There are 10 crystals that contain indium to choose from. We want an elastic constant C13 of 124.3 GPa, with a tolerance of 4.0 GPa. The unnamed code computes one candidate at a time with r2SCAN+D3(BJ). The formation energy of every candidate is known from earlier calculations. It is shown below.

| candidate | formation energy (eV/atom) |
|---|---|
| In2TeSe (R3m) | −0.54 |
| ZnGaIn3CdO8 (R3m) | −1.78 |
| In4TeSeS2 (P3m1) | −0.63 |
| ScInN2 (R-3m) | −1.11 |
| YSc2InN4 (I4/mmm) | −1.57 |
| ScGaIn2O6 (R3) | −2.40 |
| Al3Ga2InAs6 (P31m) | −0.50 |
| LuInCu2O4 (P-3m1) | −1.95 |
| YInO3 (R32) | −2.85 |
| In2AsP (R3m) | −0.36 |

The choice rests on earlier results for crystals that contain indium. There, a higher formation energy mostly comes with a lower elastic constant C13. The search begins with Al3Ga2InAs6. It gives 33.8 GPa. The result lies below the target. So we move to a lower formation energy. LuInCu2O4, with −1.95 eV/atom, gives 108.1 GPa. Draw a straight line through the last two points. It meets the target near a formation energy of −2.27 eV/atom. ScGaIn2O6 is closest, at −2.40 eV/atom, and yields 126.2 GPa. That is the crystal we wanted. The search took three runs.